The lattice parameter c of Ti7C3N4 (I4mm) is to be brought to 29.858 Å, within 0.010 Å, by adjusting the pressure. All runs use PET-MAD-S 1.6 in UPET. Calculations are available only at the following settings: 0, 1.5, 3 and 4.5 GPa.

At 0 GPa, the initial calculation yields 30.010 Å. At this stage the result is too high. It is known that pressure usually shortens the lattice parameters. The search therefore moves to 3 GPa, where the value is 29.893 Å. The straight line through the previous two results meets the target at about 3.9 GPa. Taking the nearest available setting, 4.5 GPa, the value obtained is 29.836 Å. Although the target of 29.858 Å lies between the results for the neighbouring settings 3 GPa and 4.5 GPa, neither is within the tolerance. The closest result belongs to 4.5 GPa, namely 29.836 Å. By linear interpolation, the target would be reached at approximately 3.9 GPa.

Table of all runs, listed in the order of execution:

| pressure (GPa) | c (Å) |
|---|---|
| 0 | 30.010 |
| 3 | 29.893 |
| 4.5 | 29.836 |